Calculations with MACE-MPA-0 in MACE 0.3.16 were used to find the share of N replaced by C giving ScN (rock salt) a lattice parameter a of 4.5337 Å, within 0.0030 Å. Only the settings 0, 6.25, 12.5 and 25 % were available for the runs.

The run at 0 % came first and gave 4.5164 Å. With the first run already at the end of the available settings and its result too low, only one side was left to search. The run at 6.25 % followed and gave 4.5325 Å. This was close enough to 4.5337 Å, and the search was closed after two runs.